The question here is at which biaxial strain in the (001) plane the mean nearest-neighbour distance of Si7C (P-43m) reaches 2.078 Å, to within 0.002 Å. We answer it with LDA calculations in CP2K. Keep in mind that the search is limited to the settings -4.5, -3, -1.5 and 0 %, because runs can only be carried out at these.

To start, we try 0 %, which gives 2.105 Å.

The result so far is too high. Since stretching a crystal usually moves its atoms apart, the next setting should lie on the side that corrects this, so we ran -3 %, which gave 2.078 Å. This result meets the target within the tolerance, so we stopped the search at this point.